We search among 13 crystals that contain sulfur for one with a density of 5.868 g/cm³. A difference of 0.100 g/cm³ is allowed. Each candidate is calculated in turn with SevenNet-l3i5 in SevenNet 0.13.0. For each candidate we already know the mean atomic mass:

\begin{tabular}{lrr}
\hline
candidate & structure & mean atomic mass (u) \\
\hline
BaAg2GeSe2S2 & Fmm2 & 80.97 \\
Ce2SO2 & P-3m1 & 68.86 \\
ScAgSO & I-4m2 & 50.22 \\
Al2GaInS6 & R3 & 43.09 \\
Na2S & P6\_3/mmc & 26.01 \\
YGaCu2S4 & I-4 & 51.75 \\
Zn3HgTe3S & Pmm2 & 101.45 \\
Ag3SF2 & Immm & 65.61 \\
CoNi2Sn2S2 & C2/m & 68.27 \\
Ni3S4 & Fd-3m & 43.47 \\
NiS & R3m & 45.38 \\
Mg2Cd2SeS3 & P3m1 & 56.07 \\
TaVS5 & I4mm & 56.03 \\
\hline
\end{tabular}

Earlier results hold a useful hint for crystals that contain sulfur. Those with a higher mean atomic mass tend to have a higher density. So the mean atomic mass guides the search.

Our first choice is NiS. The calculated density is 5.465 g/cm³. Too low. We need a higher mean atomic mass, so we take YGaCu2S4 (51.75 u). It gives 4.025 g/cm³. The rule of thumb did not work for YGaCu2S4. Its result lies further from the target. The mean atomic mass is only part of the story. We go on. Being too low, the last result points to a higher mean atomic mass. BaAg2GeSe2S2, with 80.97 u, is calculated next and gives 5.139 g/cm³. A linear estimate through the two most recent results gives a mean atomic mass of about 100.09 u. Of the candidates still available, Zn3HgTe3S lies nearest at 101.45 u, and its result is 5.859 g/cm³. So this is the crystal we were looking for.